Among 13 films with (110) faces, which one comes to an ionisation energy of 3.874 eV, within 0.200 eV? To find out, PBEsol calculations are run in Quantum ESPRESSO, one crystal at a time. The band gap of each candidate is known from earlier calculations:

| candidate | crystal structure | film | band gap (eV) |
|---|---|---|---|
| AlP(110) | zinc blende | 3.9 Å | 2.189 |
| CsCl(110) | rock salt | 12.2 Å | 4.273 |
| Zr3W2O10(110) | – | 7 Å, W at the surface | 0.298 |
| AlSb(110) | zinc blende | 15.2 Å | 0.459 |
| CsKSiF6(110) | F-43m | 6.1 Å | 6.636 |
| BP(110) | zinc blende | 6.4 Å | 0.534 |
| TaBiO4(110) | I4_1/amd | 10.5 Å | 3.051 |
| ZrGeTe4(110) | Cmc2_1 | 11.5 Å | 0.477 |
| Ba2AgSb(110) | Heusler | 11.6 Å | 0.161 |
| Ba2MgSO6(110) | Fm-3m | 11.0 Å | 1.244 |
| Mg2Sn(110) | antifluorite | 4.8 Å | 0.546 |
| ZrTiO4(110) | Pmc2_1 | 3.6 Å | 3.784 |
| RbH(110) | rock salt | 8.4 Å | 2.279 |

Among films with (110) faces, a larger band gap has mostly gone with a higher ionisation energy in earlier results. The search uses this to pick candidates.

The search begins with CsCl(110), whose ionisation energy is 5.518 eV.

Above the target. Next is AlP(110), with a band gap of 2.189 eV, which is smaller. The calculation gives 6.049 eV.

Contrary to the rule of thumb, AlP(110) lands further from the target. The band gap is clearly not all that counts. We continue. Since the value lies above the target, we take Ba2AgSb(110), whose band gap is smaller at 0.161 eV. Its result is 2.854 eV.

Through the last two results a straight line suggests a band gap near 0.808 eV. Mg2Sn(110), at 0.546 eV, is the nearest of the remaining candidates and gives 3.840 eV.

So this crystal meets the target 3.874 eV, and no further candidates need to be checked.